Goal: a density of 6.238 g/cm³ (within 0.007 g/cm³) for Ba2MnHgO4 (P4/mmm), to be reached by adjusting the strain along [001] under uniaxial stress. All runs used PBE in VASP. The runs were limited to -0.8, 0, +0.8 and +1.6 %. No other settings were possible.

The first run, at 0 %, gave 6.287 g/cm³.

Result too high. Because stretching a crystal usually lowers its density, the search moved to +1.6 %, which returned 6.195 g/cm³.

Fitting a straight line to the last two runs gave about +0.85 %. The closest setting on hand, +0.8 %, was run next and gave 6.241 g/cm³.

That met the target within the tolerance. The search was closed after three runs.